The question is which of 13 crystals that contain aluminium has a formation energy of −0.5047 eV/atom, within 0.1000 eV/atom. I answer it by calculating the candidates one after another with r2SCAN+rVV10 in the unnamed plane-wave code. Here is the mean atomic mass of every candidate, known in advance.

```json
[
  {"candidate": "AlRu2Mo (Heusler)", "mean atomic mass (u)": 81},
  {"candidate": "Al2RhIr (Heusler)", "mean atomic mass (u)": 87},
  {"candidate": "Al3Rh (P6_3/mmc)", "mean atomic mass (u)": 46},
  {"candidate": "Al3NiPt (P3m1)", "mean atomic mass (u)": 67},
  {"candidate": "AlNi2AgTe4 (I-42m)", "mean atomic mass (u)": 95},
  {"candidate": "AlRh2Mo (P4/mmm)", "mean atomic mass (u)": 82},
  {"candidate": "AlBO3 (R-3c)", "mean atomic mass (u)": 17},
  {"candidate": "AlGa5As6 (R3)", "mean atomic mass (u)": 69},
  {"candidate": "HfAl2SnO6 (P4/mmm)", "mean atomic mass (u)": 45},
  {"candidate": "AlNiCu2 (Heusler)", "mean atomic mass (u)": 53},
  {"candidate": "AlPbTe3 (P-31m)", "mean atomic mass (u)": 123},
  {"candidate": "Al5CoPd3 (Imm2)", "mean atomic mass (u)": 57},
  {"candidate": "YSc2Al3N6 (Cm)", "mean atomic mass (u)": 29}
]
```

Among crystals that contain aluminium, earlier results show that a higher mean atomic mass mostly goes with a higher formation energy. I let this guide which candidate to try.

Starting with AlRu2Mo, I get −0.3429 eV/atom for the formation energy.

Above target, so the next candidate is AlGa5As6, with a lower mean atomic mass of 69 u. It gives −0.4556 eV/atom.

This is the crystal I was looking for, so the search ends after two runs.